Screening crystals that contain mercury by band gap

Suppose we need a band gap of 1.286 eV, within 0.040 eV, and have 12 crystals that contain mercury to choose from. Using PBEsol0 in VASP 6.6.1, we calculate the band gap of one candidate after another. The crystal structures were relaxed beforehand with another method, PBE. Here are the candidates with their known mean atomic mass:

| candidate | structure | mean atomic mass (u) |
|---|---|---|
| HgCdTe2 | F-43m | 142.05 |
| Cd4HgS5 | I-4m2 | 81.05 |
| MgHgO2 | P3m1 | 64.22 |
| ZnCd2HgSe2S2 | R3m | 89.11 |
| ZnCdHg2S4 | P-42m | 88.40 |
| HgCdTe2 | P-4m2 | 142.05 |
| Cd2HgS3 | P3m1 | 86.93 |
| CdHgSeS | R3m | 106.01 |
| CdHg3S4 | P-43m | 105.30 |
| HgS | wurtzite | 116.33 |
| HgCdTe2 | R3m | 142.05 |
| Zn2CdHgS4 | P-42m | 71.50 |

Earlier results for crystals that contain mercury show that those with a higher mean atomic mass mostly have a smaller band gap. We use this to guide the choice.

The calculation for Zn2CdHgS4, the first candidate, gives 2.478 eV. That is too high, so the next crystal should have a higher mean atomic mass: HgCdTe2 (P-4m2), with 142.05 u. It gives 1.097 eV. That is too low, so the next crystal should have a lower mean atomic mass: HgS, with 116.33 u. It gives 0.904 eV. HgS does not follow the rule of thumb, since its result is further from the target. So mean atomic mass is only a rough guide, and the search continues. Since the value is too low, the next candidate has a lower mean atomic mass: ZnCd2HgSe2S2 with 89.11 u, giving 1.461 eV. Fitting a straight line to the last two points suggests a mean atomic mass of about 97.66 u. The candidate closest to that is CdHg3S4 (105.30 u): 1.271 eV. So this is the crystal we wanted, found after five runs.